# Tuning the mean nearest-neighbour distance of GeS (R3m) through the biaxial strain in the (0001) plane

Using Quantum ESPRESSO 7.5 with rev-vdW-DF2, we search for the biaxial strain in the (0001) plane at which the mean nearest-neighbour distance of GeS (R3m) equals 2.526 Å to within 0.002 Å. For this question, results are available only for -3, -2, -1 and 0 %.

At 0 %, the first calculation yields 2.558 Å.

The result is too high. Physics helps with the next choice here: stretching a crystal usually moves its atoms apart. Following this, we move to -2 %, which gives 2.527 Å. That lies close enough to the target of 2.526 Å, and the search is complete after two runs.